The goal is a mean nearest-neighbour distance of 2.736 Å for HfTeSe (single layer), within 0.002 Å, by adjusting the biaxial strain in its plane. The runs below were done with PBEsol in VASP. Only the following settings can be run: 0, +1.2, +2.4 and +4.8 %.

Starting at 0 %, the calculation gives 2.719 Å. Here it helps to recall that stretching a crystal usually moves its atoms apart. The value is currently too low, so the next run uses +2.4 % and gives 2.736 Å. That is within tolerance of the target, so the search stops here.